This entry follows a search through 13 crystals that contain manganese for a maximum atomic spin moment of 1.17 μB, within 0.10 μB. Each candidate is calculated in turn with PBE, using GPAW 26.7.0.

Here is the volume per atom for each candidate, taken from earlier calculations.

```
candidate    structure  volume per atom (Å³)
LaMn2Ge2C       P4/mmm                 14.89
MnCd         CsCl type                 17.72
MnCoNiPd          Pmmm                 12.70
Mn2TeS           P-6m2                 19.52
Mn4AlGaB4         C2/m                  9.22
MnInCu2        Heusler                 14.91
Ba3CaMn4O12      P-3m1                 12.82
Mn2TeSe         P4/mmm                 21.69
Mn3Zn4Cu         Im-3m                 13.56
Mn3Fe2RuAs3       Amm2                 13.70
MnCrP           P4/nmm                 11.72
MnCdO2            R-3m                 12.35
MnFeNiPd          Pmmm                 13.13
```

Earlier results for crystals that contain manganese show that those with a larger volume per atom mostly have a larger maximum atomic spin moment. This helps decide which candidate to try next.

The first candidate is Ba3CaMn4O12, with a maximum atomic spin moment of 2.68 μB. The result is above the target, so the next candidate should have a smaller volume per atom. Mn4AlGaB4, with 9.22 Å³, comes out at 0.45 μB. From the last two results, a straight line suggests a volume per atom of roughly 10.38 Å³. We try MnCrP (11.72 Å³), the nearest remaining, and get 1.16 μB. That fits, so the search stops with this crystal.